The question is which of 14 crystals of two elements reaches a mean nearest-neighbour distance of 2.851 Å, to within 0.030 Å. Each candidate is calculated in turn using PBEsol in VASP.

Below, the table lists the mean atomic mass of each candidate, which is already known.

```
candidate           mean atomic mass (u)
InSe (CsCl type)                    96.9
Nb6Co7 (R-3m)                       74.6
Os3Ge (P6_3/mmc)                   160.8
In3Cu (Cu3Au type)                 102.0
AuSn4 (Ccce)                       134.4
CsN3 (P4/mmm)                       43.7
MoP (zinc blende)                   63.5
HfIn (CsCl type)                   146.7
Zr5Ge3 (P6_3/mcm)                   84.3
NiS3 (Pmmm)                         38.7
Ti5Ag3 (Amm2)                       70.4
NbSe2 (I4_1/amd)                    83.6
ZrNb2 (I4/mmm)                      92.3
TiSi2 (Cmcm)                        34.7
```

Earlier results for crystals of two elements show that those with a higher mean atomic mass mostly have a larger mean nearest-neighbour distance. This was used to guide the choice of the next candidate. The first candidate is In3Cu, and its mean nearest-neighbour distance comes out as 3.107 Å. Because this is too high, we move to a lower mean atomic mass and calculate Nb6Co7, whose mean atomic mass is 74.6 u. This gives 2.502 Å. A straight line through the last two results puts the target at a mean atomic mass of about 90.4 u. Of the remaining candidates, ZrNb2 comes nearest (92.3 u), and it gives 2.835 Å. This is within the tolerance, and the search ended after three runs with this crystal.